Finding a crystal with a specified formation energy among crystals of space group P3m1 that contain bismuth

The question is which of 8 crystals of space group P3m1 that contain bismuth has a formation energy of 0.0356 eV/atom, within 0.0030 eV/atom. The formation energy is calculated for one candidate at a time with MACE-MPA-0 in MACE. From earlier calculations, volume per atom is available for every candidate and is given in the table below.

```
candidate   volume per atom (Å³)
AlBiAsP                     26.9
AlGaBi2                     33.0
In2Au6PdBi                  22.0
Ga2BiAs                     28.6
Al2BiAs                     27.9
AlInBiP                     28.3
AlInBiAs                    30.8
PdPtBiSb                    22.4
```

Earlier results for crystals of space group P3m1 that contain bismuth indicate that those with a larger volume per atom mostly have a higher formation energy, and the choice was guided by this.

The search begins with AlInBiAs. Its formation energy comes out as −0.0477 eV/atom.

To bring the result up, AlGaBi2 was tried, having a larger volume per atom of 33.0 Å³. It gives 0.0371 eV/atom.

With the target of 0.0356 eV/atom matched within tolerance, the search ends at this crystal after two runs.